The task is to find which of 11 crystals that contain germanium has a density of 6.16 g/cm³, within 0.30 g/cm³. We calculate the density for one candidate at a time with r2SCAN in VASP. The following table gives the known mean atomic mass for each candidate.

```
candidate,structure,mean atomic mass (u)
SrAu2Ge2,I4/mmm,125.4
YRe2GeC,Cmcm,109.2
Fe3Ge,Cu3Au type,60.0
Si3GeC2,P6_3mc,30.2
Ge3C,P2_1/m,57.5
Ta5Ge3,I4/mcm,140.3
Ge4PbS5,I4/mmm,65.8
Si5Ge,P2_1/m,35.5
NiPd5Si2Ge,Amm2,80.0
TiNbSiGeO8,I-4m2,30.8
Si2GeC,Pmm2,35.2
```

For crystals that contain germanium, earlier results suggest that the mean atomic mass and the density rise together: a higher mean atomic mass mostly means a higher density. The choice of candidate follows this rule.

Our first candidate, Si2GeC, gives a density of 3.77 g/cm³.

Since the result is too low, the next candidate should have a higher mean atomic mass. We take Ge4PbS5 (65.8 u) and get 4.95 g/cm³.

From a straight line through the last two results, the target should sit at a mean atomic mass of about 97.2 u. YRe2GeC, with 109.2 u, is the nearest remaining candidate and gives 11.28 g/cm³.

The last two results give a linear estimate of about 74.1 u for the mean atomic mass. Of the crystals still left, NiPd5Si2Ge is closest at 80.0 u. Its result is 9.48 g/cm³.

After four runs, the search ends without a match. Going by the results so far and the rule we used to choose candidates, the crystal we want should have a mean atomic mass between 65.8 u and 80.0 u, but none of the untried candidates falls in that range. The closest result was the one for Ge4PbS5, at 4.95 g/cm³.